## AlGa2N3 (P3m1): adjusting the biaxial strain in the (0001) plane to set the density

Runs with PET-OMAD-S in UPET were used to locate the biaxial strain in the (0001) plane at which the density of AlGa2N3 (P3m1) equals 5.29 g/cm³ to within 0.01 g/cm³. Runs are restricted to the following settings: -1, 0, +1 and +2 %.

The first run, at +1 %, gives 5.12 g/cm³.

So far the value is too low. The next setting follows from the fact that stretching a crystal usually lowers its density, which points to -1 %. Its result is 5.29 g/cm³.

This is close enough to 5.29 g/cm³, and the search ends after two runs.